To find the biaxial strain in the (100) plane at which FeAsS (P2_1/c) had a density of 6.704 g/cm³, within 0.020 g/cm³, a series of LDA calculations was run in VASP. The calculations were restricted to the settings -3, -2, -1 and 0 %, and no other values were accessible.

The first run, at 0 %, gave 6.604 g/cm³.

Because stretching a crystal usually lowers its density, and the value obtained so far was too low, the appropriate next setting was −1 %. It gave 6.713 g/cm³. This met the target within the tolerance, which concluded the search.